In-plane stress of CuS (P6_3mc) as a function of biaxial strain in the (0001) plane

For CuS (P6_3mc), the biaxial strain in the (0001) plane is varied until the in-plane stress is within 0.3 GPa of 1.5 GPa. All runs use PBEsol in VASP. Runs exist for -2.4, -1.2, +1.2 and +2.4 % only. Other settings are not covered.

A first calculation at -1.2 % gives -1.4 GPa.

The current value is too low. Since more stretching needs more tensile stress, the next setting is +1.2 %, which gives 1.4 GPa.

This is within the tolerance, and the search ends.